Using VASP 6.6.1 with PBEsol, we change the biaxial strain in the (100) plane for TiSi3Sn2O12 (P2) until its effective electron mass lies within 0.01 mₑ of 0.91 mₑ. Runs can be done only at -1, 0, +1 and +2 %.

We start at 0 % and obtain 0.85 mₑ. The value falls short of the target. To find the direction, a second run is made at −1 %. It gives 0.82 mₑ.

The linear estimate from the last two runs is about +2.0 %, so the next run is at +2 %, the closest available setting: 0.90 mₑ. That meets the target 0.91 mₑ within the tolerance. Search complete after three runs.